**Dependence of the volume per atom of Ti2NbN3 (Immm) on the biaxial strain in the (001) plane and choice of a working point**

For Ti2NbN3 (Immm), the biaxial strain in the (001) plane is to be found at which the volume per atom comes to 9.813 Å³ ± 0.010 Å³. Each setting is calculated with PBEsol in GPAW 26.7.0. We can perform runs at 0, +0.75, +1.5 and +2.25 %, but at no other settings.

A first calculation at 0 % returns 9.718 Å³. The value so far is too low. Since stretching a crystal usually gives it more volume, the next run moves to +1.5 %, which gives 9.906 Å³. Assuming a straight-line dependence through the last two runs, the target would be met at about +0.76 %. At +0.75 %, the nearest available setting, the result is 9.810 Å³. The result lies close enough to the target of 9.813 Å³, and the search stops after three runs.

The table below lists all runs described above, in the order in which they were carried out.

| strain (%) | volume per atom (Å³) |
|---|---|
| 0 | 9.718 |
| 1.5 | 9.906 |
| 0.75 | 9.810 |